# Which of the crystals of four elements has the wanted formation energy

So here's the problem: of 14 crystals of four elements, which one has a formation energy of -0.948 eV/atom, to within 0.080 eV/atom? We'll compute the formation energy one candidate at a time, with AM05 in SIESTA. We start with the mean atomic mass, which is known for all of them.

\begin{tabular}{lr}
\hline
candidate & mean atomic mass (u) \\
\hline
TiVSi2Ge2 (F222) & 50.04 \\
Na2TaNbS6 (R3) & 51.22 \\
NaBiSeS (R3m) & 85.75 \\
NbWMo2Ge8 (Pmmm) & 87.47 \\
ZrHfTi2N4 (P2/m) & 52.68 \\
GeSb2Te3Se (Imm2) & 111.13 \\
CuAgPdSn (Pmn2\_1) & 99.14 \\
KLaHf2O6 (Amm2) & 63.10 \\
Ta2W3C2N3 (Pm) & 97.95 \\
Ca2SeSO2 (R3m) & 37.20 \\
Sc2AlGaN4 (P-1) & 30.33 \\
NaBiTeSe (P3m1) & 109.64 \\
SrCaPd4P4 (Cmmm) & 67.73 \\
GaInSbAs (Pmm2) & 95.31 \\
\hline
\end{tabular}

We can lean on what is known for crystals of four elements. There, those with a higher mean atomic mass have mostly shown a higher formation energy, and this guides the choice.

1. We start with Na2TaNbS6, and its formation energy comes out at -1.096 eV/atom.
2. Too low. We go to a higher mean atomic mass and take ZrHfTi2N4, whose mean atomic mass is 52.68 u. That gives -2.050 eV/atom.
3. The rule of thumb doesn't hold for ZrHfTi2N4: the result got further from the target, so other things matter besides the mean atomic mass. We're under the target, so the next candidate should have a higher mean atomic mass. NaBiSeS has 85.75 u, and it comes out at -0.777 eV/atom.
4. The result is above the target, so we pick a crystal with a lower mean atomic mass, namely SrCaPd4P4 at 67.73 u, and get -0.932 eV/atom.

This is close enough to the target of -0.948 eV/atom, so the search can stop with this crystal.